Among 15 films that contain antimony, a crystal is sought whose electron affinity is 3.94 eV, within 0.05 eV. Each candidate is calculated in turn with r2SCAN, using GPAW 26.7.0.

The table below lists the band gap for each candidate, taken from earlier calculations.

| candidate | crystal structure | film | band gap (eV) |
|---|---|---|---|
| Al5SbAs3P(010) | Cm | 8.1 Å | 1.5 |
| CdSb(001) | Pbca | 8.5 Å | 1.0 |
| Na3SbS4(001) | I-43m | 10.7 Å | 2.6 |
| AlIn2Sb3(11-20) | P3m1 | 4.5 Å | 1.5 |
| TiCoSb(110) | half-Heusler | 8.3 Å | 0.3 |
| GaInSb2(11-20) | R3m | 6.7 Å | 0.3 |
| AlIn2SbAs2(010) | Imm2 | 4.3 Å | 1.3 |
| Ga2SbAs(11-20) | P3m1 | 8.4 Å | 1.4 |
| Al3Sb2As(010) | Imm2 | 6.4 Å | 0.5 |
| Al2InSb3(11-20) | P3m1 | 4.4 Å | 1.7 |
| AlIn2Sb2As(010) | Imm2 | 13.2 Å | 0.8 |
| Ga2InSb3(010) | Imm2 | 20.2 Å | 0.7 |
| PbSbAsO6(11-20) | P312 | 5.2 Å | 3.6 |
| InAlSb2(11-20) | P3m1 | 6.7 Å | 0.8 |
| Al3SbAs2(11-20) | P3m1 | 6.2 Å | 0.4 |

Earlier results for films that contain antimony show that those with a larger band gap mostly have a smaller electron affinity. This guides the choice of candidates.

For the first candidate, CdSb(001), the electron affinity is found to be 3.69 eV.

As the value is below the target, Al3Sb2As(010) is tried next, having a smaller band gap (0.5 eV). It yields 4.95 eV.

The value lies above the target. The next candidate has a larger band gap: AlIn2Sb2As(010), at 0.8 eV, which gives 3.98 eV.

The crystal therefore meets the requirement, and the search stops after three runs.